# Screening sheets that contain arsenic for a wanted value of minimum direct gap

Problem: which of 9 sheets that contain arsenic has a minimum direct gap of 1.609 eV, within 0.060 eV? I calculate the minimum direct gap with r2SCAN in GPAW 26.7.0, one candidate at a time. Earlier calculations give the mean nearest-neighbour distance of each candidate, as listed below.

```
candidate,mean nearest-neighbour distance (Å)
SbAsI6,2.9065
SbAsTe2Se,2.8571
AsI3,2.8791
BiAsTe2Se,2.8357
ScAsTeSe2,2.7252
BAs,1.9459
SbAsTeSe2,2.7785
GaAs,2.3366
Ga3As2N,2.0282
```

I choose using a trend from earlier results for sheets that contain arsenic: where the mean nearest-neighbour distance is larger, the minimum direct gap is mostly larger as well.

For AsI3, my first candidate, I obtain 2.496 eV. The result is above the target. Next I try GaAs, whose mean nearest-neighbour distance is smaller (2.3366 Å), and obtain 1.572 eV. The result is within the tolerance, so this is the crystal I wanted.